**Tuning the volume per atom of Ge (diamond) by biaxial strain in the (111) plane**

For Ge (diamond), we seek the biaxial strain in the (111) plane at which the volume per atom equals 23.136 Å³ within 0.040 Å³, using MS2 calculations in GPAW 26.7.0. For reference, the available settings are -0.75, 0, +0.75 and +1.5 %, and no others.

A first run is made at 0 %. The result is 22.839 Å³. A value that is too low calls for a change of setting, and stretching a crystal usually gives it more volume. The next choice is +0.75 %, with a result of 23.116 Å³. The value is now close enough to 23.136 Å³, and the search ends after two runs.